Formation energy among crystals that contain germanium

The aim is to identify, among 11 crystals that contain germanium, a crystal whose formation energy is -0.228 eV/atom within 0.010 eV/atom. Calculations with PBE in VASP are performed on one candidate at a time.

Previous calculations have established the volume per atom of each candidate, and these values are summarized in the table.

| candidate | structure | volume per atom (Å³) |
|---|---|---|
| Ge2SnTe2Se | P3m1 | 28.44 |
| Pr6Co16SiGe6 | Fm-3m | 15.31 |
| ZrNbSiGe | R3m | 18.76 |
| Ge2Sb2Te3S2 | Cm | 30.37 |
| SrNbCrGeO6 | F-43m | 12.23 |
| CdRh2Ge3 | Fmm2 | 17.05 |
| Cu2GeP2Cl2 | Fmm2 | 21.14 |
| NiPtSiGe | P2_1 | 14.42 |
| MgGeN2 | Ima2 | 13.77 |
| Ta6Co16Ge7 | Fm-3m | 12.62 |
| HoFe4Ge2 | P4_2/mnm | 14.10 |

The choice of candidates rests on earlier findings for crystals that contain germanium, according to which their volumes per atom and formation energies mostly increase together.

For NiPtSiGe, the first candidate, the formation energy is found to be -0.315 eV/atom.

The value lies below the target. The next candidate is therefore Pr6Co16SiGe6, with a larger volume per atom of 15.31 Å³, and its calculation yields -0.295 eV/atom.

This result is too low, so a crystal with a larger volume per atom is taken next: CdRh2Ge3, whose volume per atom is 17.05 Å³. It gives -0.227 eV/atom.

With this value the search is complete, as this crystal meets the requirement.